# Finding the biaxial strain in the (100) plane that gives Fe4Co3Pt (P4/mmm) the wanted volume per atom

For Fe4Co3Pt (P4/mmm), we search for the biaxial strain in the (100) plane that gives a volume per atom of 12.197 Å³ within 0.008 Å³, calculating each setting with PBE in the unnamed code. Keep in mind that calculations are available only at -2, -1, 0, +1 and +2 %, so the answer has to be one of these settings.

The first run, at 0 %, gives 12.227 Å³. So far the result is too high. Recall that stretching a crystal usually gives it more volume. Following that, we try −1 % next and obtain 12.192 Å³. The result lies within the tolerance, and we are done. The exact target of 12.197 Å³ would lie at about −0.86 %, according to an interpolation between the runs.